Screening crystals of two elements for a target maximum zone-centre phonon frequency without LO shift

Which of 12 crystals of two elements has a maximum zone-centre phonon frequency without LO shift of 573 cm⁻¹, within 20 cm⁻¹? The maximum zone-centre phonon frequency without LO shift is calculated with PBEsol in GPAW, one candidate at a time.

Earlier calculations give the following mean nearest-neighbour distances for the candidates.

```json
[
  {"candidate": "CdAu (CsCl type)", "mean nearest-neighbour distance (Å)": 2.87},
  {"candidate": "HgTe (P3_121)", "mean nearest-neighbour distance (Å)": 2.74},
  {"candidate": "InC (P6_3/mmc)", "mean nearest-neighbour distance (Å)": 2.21},
  {"candidate": "HfSb (CsCl type)", "mean nearest-neighbour distance (Å)": 3.03},
  {"candidate": "PbTe (P6_3/mmc)", "mean nearest-neighbour distance (Å)": 3.13},
  {"candidate": "BaAl2 (cubic Laves)", "mean nearest-neighbour distance (Å)": 3.15},
  {"candidate": "GeO2 (P3_221)", "mean nearest-neighbour distance (Å)": 1.77},
  {"candidate": "RuSe2 (Pnnm)", "mean nearest-neighbour distance (Å)": 2.44},
  {"candidate": "Ag2O (Pn-3m)", "mean nearest-neighbour distance (Å)": 2.04},
  {"candidate": "In4Pt (Im-3m)", "mean nearest-neighbour distance (Å)": 2.71},
  {"candidate": "TiPd3 (Cu3Au type)", "mean nearest-neighbour distance (Å)": 2.74},
  {"candidate": "NbRu (CsCl type)", "mean nearest-neighbour distance (Å)": 2.72}
]
```

Guide for the choice: in earlier results for crystals of two elements, the maximum zone-centre phonon frequency without LO shift was mostly lower where the mean nearest-neighbour distance was larger.

The calculation for RuSe2, the first candidate, yields 289 cm⁻¹.

The result is below the target. We move to a smaller mean nearest-neighbour distance and take Ag2O (2.04 Å), which gives 562 cm⁻¹.

That is the crystal sought. Search complete after two runs.